Selection of crystals that contain lithium by band gap

Calculations with HSEsol in VASP are used to search 11 crystals that contain lithium for a band gap of 4.517 eV, within 0.200 eV. One candidate is calculated at a time. Structural relaxation was carried out in advance with PBEsol, not with the method used for the values reported here.

The mean atomic masses of the candidates are known beforehand and are tabulated below.

| candidate | structure | mean atomic mass (u) |
|---|---|---|
| Li3PO4 | Pmn2_1 | 14.47 |
| Li6HS2Br | C2 | 18.67 |
| LiGaSe2 | I-42d | 58.65 |
| Li3SbO4 | Pmn2_1 | 25.82 |
| Li3BiO4 | Pmn2_1 | 36.72 |
| Li2NbSbO6 | R3 | 32.45 |
| Li8HfO6 | R-3 | 22.00 |
| NaLi7O4 | Cm | 11.30 |
| Na2Li2VInO6 | Cm | 26.80 |
| Li4TaNbVBiO12 | R3 | 37.68 |
| Li3AsO4 | Pmn2_1 | 19.97 |

Within crystals that contain lithium, earlier results show a smaller band gap for most of those with a higher mean atomic mass. This serves as a guide in choosing among the candidates.

The first candidate is Na2Li2VInO6, whose band gap comes out as 4.032 eV.

To raise the result, the next crystal has a lower mean atomic mass: Li8HfO6, at 22.00 u. Its calculation gives 7.111 eV.

From a straight line through the previous two results, the target should lie at a mean atomic mass of about 26.04 u. The nearest remaining crystal, Li3SbO4 at 25.82 u, gives 4.409 eV.

This crystal matches the target of 4.517 eV within the tolerance. The search ends after three runs.